For B2PN (P3m1), what share of P replaced by As gives a density of 4.6 g/cm³ within 0.1 g/cm³? Calculations with PBE, done in CP2K 2026.2, will tell us. The calculations can only be run at the following settings: 0, 33.3, 66.7 and 100 %.

The first run, at 66.7 %, gives 4.2 g/cm³. The value is below the target. With only one point we cannot yet say in which direction to move, so we try 100 % next and get 4.6 g/cm³. This meets the target within the tolerance, and the search stops here. All together, two runs were made.